At which biaxial strain in the plane normal to [111] does the pressure of NbAs (CsCl type) equal -2.1 GPa, within 0.6 GPa? The question is answered by PBEsol calculations in the unnamed code. Runs are restricted to the settings -2.39, +0.76, +2.08 and +2.36 %.

Starting at +2.36 %, the calculation gives -5.4 GPa. At this stage the result was too low. It is known that stretching a crystal lowers the pressure in it. Accordingly, the search moved to +0.76 %, where the calculated value was -1.9 GPa. This result lies within the tolerance, and the search ended. Interpolation between the runs places exactly -2.1 GPa at about +0.851 %.